**Selecting the strain along [11-20] under uniaxial stress for a given volume per atom in TaWSe2S2 (P3m1)**

The question considered here is which strain along [11-20] under uniaxial stress brings the volume per atom of TaWSe2S2 (P3m1) to 19.34 Å³, to within 0.02 Å³. It is answered by calculations in VASP 6.6.1 with PBE+D3(BJ). Runs were possible at -1.5, -0.75, 0, +0.75 and +1.5 % only, and the discussion below is confined to these settings.

At -1.5 %, the initial calculation yields a value of 19.11 Å³. At -0.75 %, the calculation gives 19.20 Å³. This setting was selected because the preceding value was too low and because stretching a crystal usually gives it more volume.

The straight line defined by the last two results crosses the target at roughly +0.42 %. The run at +0.75 %, the nearest setting, gives 19.39 Å³. With the target bracketed by the runs at -0.75 % and +0.75 %, the next setting, 0 %, is taken from between them. It yields 19.30 Å³. It follows that none of the available settings satisfies the criterion. The target of 19.34 Å³ lies between the values obtained at 0 % and +0.75 %, two neighbouring settings, but each deviates by more than the tolerance. The smaller deviation belongs to 0 %, at 19.30 Å³. By linear interpolation, the target would be reached at approximately +0.33 %.